The search covers 15 crystals that contain copper, with a density of 9.4 g/cm³, within 0.3 g/cm³, as the aim. One candidate at a time is calculated with LDA in VASP.

Each candidate's mean atomic mass, known beforehand, is given below.

```
candidate	structure	mean atomic mass (u)
Sc4GaCuO8	F-43m	31.51
Cu2AgSn	Pm	88.42
CuRh2Sn	Heusler	97.02
CuPtMo2	Pmm2	112.63
Sc8Al4Cu3Ag	Pm-3m	47.88
La2CuO4	I4/mmm	57.91
Cu3Pd2	P4/mmm	80.70
ScCu4Pt	F-43m	82.37
Cu2PBrN2	P-6m2	44.33
Cu3Ag3Sn2	Pm	93.96
Al3CuPt	P3m1	67.91
Nb3Co2Cu	P4/mmm	76.69
NbCuO3	R-3c	40.89
NiCu	Cmmm	61.12
NaTaNbCuO6	R3	45.64
```

The choice is guided by earlier results for crystals that contain copper, in which the density is mostly higher where the mean atomic mass is higher.

The search starts with Cu3Ag3Sn2, which gives 10.0 g/cm³. Since the result lies above the target, the next candidate should have a lower mean atomic mass. The choice is ScCu4Pt (82.37 u), giving 10.7 g/cm³. Contrary to the rule of thumb, ScCu4Pt lies further from the target, which shows that the mean atomic mass does not decide alone. The search continues. Since the result is too high, Al3CuPt is taken next, with its lower mean atomic mass of 67.91 u. It gives 7.5 g/cm³. The last two results, joined by a straight line, point to a mean atomic mass of about 76.50 u. Of the remaining crystals, Nb3Co2Cu, with 76.69 u, is closest and gives 9.3 g/cm³. With this value inside the tolerance, the search is complete after four runs.